### Setting the in-plane stress of NbAg (P4/mmm) through the biaxial strain in the (001) plane

For NbAg (P4/mmm), the biaxial strain in the (001) plane is sought at which the in-plane stress comes to −9.6 GPa within 0.7 GPa. The runs use PBEsol in VASP 6.6.1. Calculations are available only at the following settings: -3, -1.5, +1.5 and +3 %.

The first run, at +3 %, gives 3.9 GPa. Because more stretching needs more tensile stress and the value so far is too high, −1.5 % is the setting to try next. It gives −4.2 GPa. By a linear estimate, the target lies at about −4.5 %. The next run uses the nearest available setting, −3 %, and gives −9.4 GPa. The value falls inside the tolerance around the target, −9.6 GPa, and the search ends.